Among 8 films that contain scandium, one with an ionisation energy of 2.73 eV (tolerance 0.08 eV) is sought. Each candidate is calculated in turn at the PBE level in CP2K. Geometry relaxation had been carried out with PBEsol and was not repeated here.

Values of band gap for each candidate, from earlier calculations, are listed below.

| candidate | crystal structure | film | band gap (eV) |
|---|---|---|---|
| YScAl2N4(11-20) | R-3m | 6.2 Å | 1.474 |
| YSc4N5(110) | I4/m | 10.2 Å | 0.521 |
| Sc2CO(11-20) | P-6m2 | 3.8 Å | 0.265 |
| ScInSe3(11-20) | P6_3/mmc | 4.3 Å | 1.479 |
| CaSc2ZrO6(010) | P2_1/c | 5.1 Å | 3.447 |
| ScAgS2(11-20) | R3m | 7.4 Å | 1.699 |
| Sc2TaNbO8(001) | Immm | 10.3 Å | 2.130 |
| ScAlMgO4(11-20) | R3m | 8.1 Å | 3.707 |

Earlier results for films that contain scandium show that those with a larger band gap mostly have a higher ionisation energy. This guides the choice of candidates.

Starting with ScAlMgO4(11-20), the result is 5.59 eV.

Too high. Moving to a smaller band gap, the next run is YScAl2N4(11-20) (band gap 1.474 eV), with a result of 3.58 eV.

Fitting a straight line to the last two points, the target corresponds to a band gap near 0.530 eV. YSc4N5(110), at 0.521 eV, is the nearest candidate left and yields 3.86 eV.

With YSc4N5(110) the deviation increased, against the expected trend. The band gap alone does not account for the result, so further runs follow. Since the value is above the target, Sc2CO(11-20) is chosen next for its smaller band gap of 0.265 eV. It yields 2.77 eV.

The crystal therefore matches the target, and no further candidates are needed.